**Search among crystals that contain titanium for a crystal with a given effective hole mass**

This search looked for a crystal among 9 crystals that contain titanium whose effective hole mass was 0.53 mₑ to within 0.06 mₑ. Each candidate was calculated separately with PBEsol+U in SIESTA. The crystal structures had been relaxed with r2SCAN before these calculations. Earlier calculations had already given minimum direct gap for every candidate. These values are listed below.

```
candidate   structure  minimum direct gap (eV)
ZrTi3O8            P2                     3.07
Ca3HfTiO7        I4mm                     2.57
Mg4HfTiSe8     P222_1                     0.89
TiO2             C2/m                     3.33
SrTi3Pb2O9       Amm2                     2.67
Mg4HfTiS8      P222_1                     1.23
MgTiO3            R3c                     4.00
SrCa2Ti3O9       Amm2                     2.66
HfTiSn2O6        Amm2                     2.10
```

For crystals that contain titanium, earlier results indicated that effective hole mass mostly rose with minimum direct gap, with a larger minimum direct gap giving a larger effective hole mass. Candidates were chosen accordingly. TiO2 was calculated first and gave 3.55 mₑ. Since the last result exceeded the target, Mg4HfTiSe8 was tried next, as its minimum direct gap of 0.89 eV was smaller. It gave 0.54 mₑ. This crystal was accepted as the one sought, which ended the search.